### How to pick, from crystals of space group C2/m that contain oxygen, a crystal with a chosen Debye temperature

Which of 12 crystals of space group C2/m that contain oxygen has a Debye temperature of 510.10 K, within 10.00 K? We calculate the Debye temperature with MACE-MPA-0+D3(BJ) in MACE 0.3.16, one candidate at a time.

We already have the mean atomic mass for all the candidates, as listed here.

```
candidate	mean atomic mass (u)
Zn2AlGaIn2O8	42
ScIn2Cu3O6	47
MgZn6O7	38
LaLuO3	72
MgZn4O5	37
LiNbSO	37
Ba2TaBiO6	76
LaTaPb2O6	83
AlInO3	38
ScZn2Al2InO8	34
AlInCu2O4	42
Ca2TaBiO6	57
```

Among crystals of space group C2/m that contain oxygen, earlier results show that the Debye temperature is mostly lower when the mean atomic mass is higher. This guides our choice of candidate.

1. Starting with ScIn2Cu3O6, we get a Debye temperature of 339.51 K.
2. To bring the value up toward the target, we try ScZn2Al2InO8, with a lower mean atomic mass of 34 u. The result is 579.87 K.
3. We are above the target, so we go to Zn2AlGaIn2O8, whose mean atomic mass of 42 u is higher. This gives 504.38 K.

This is within the tolerance of the target, so this crystal is the one we were looking for.